For 9 crystals that contain aluminium, the question is which one has a minimum direct gap of 2.37 eV within 0.10 eV. Runs use HSE06 with VASP, one crystal at a time. Structures used here come from an earlier relaxation with PBE. For every candidate the mean atomic mass is available beforehand:

| candidate | structure | mean atomic mass (u) |
|---|---|---|
| Al4B3P7 | Cm | 25.5 |
| Al3Ga3WO12 | R3 | 35.0 |
| Sc2AlGaIn2N6 | Cm | 41.7 |
| LaYAl2O6 | R32 | 37.8 |
| Al4SbAsP2 | Amm2 | 45.8 |
| Al2B3N5 | Cm | 15.6 |
| Sr2NbAlO6 | P4/mmm | 39.1 |
| AlInCu2Se4 | P-3m1 | 73.1 |
| AlGaInN3 | Imm2 | 42.3 |

The candidates are crystals that contain aluminium. Earlier results for crystals that contain aluminium indicate that a higher mean atomic mass mostly comes with a smaller minimum direct gap, and this guides which candidate is tried.

First candidate: Al2B3N5, giving 4.31 eV.

Too high: the search moves to a higher mean atomic mass, choosing Al3Ga3WO12 (35.0 u). The result is 4.36 eV.

Al3Ga3WO12 does not follow the rule of thumb, and the mean atomic mass evidently is not all that matters. The search goes on. The next candidate, Al4SbAsP2, has a higher mean atomic mass of 45.8 u and gives 1.37 eV.

A straight line through the last two results puts the target at a mean atomic mass of about 42.2 u. AlGaInN3 comes nearest among those left (42.3 u) and gives 2.35 eV.

With this result the crystal meets the target of 2.37 eV, after four runs in all.